# Target mean nearest-neighbour distance for Be3Cd3Se5S (P3m1) and the biaxial strain in the (0001) plane that yields it

The mean nearest-neighbour distance of Be3Cd3Se5S (P3m1) depends on the biaxial strain in the (0001) plane. Which biaxial strain in the (0001) plane gives 2.323 Å, within 0.001 Å? PBE calculations in VASP 6.6.1 are used to find out. Runs are available only at -4.5, -3, -1.5 and 0 %.

The first run is at −1.5 %. It gives 2.339 Å. The value is too high, and stretching a crystal usually moves its atoms apart. So −4.5 % comes next. It gives 2.323 Å. That is close enough to 2.323 Å. Search done after two runs.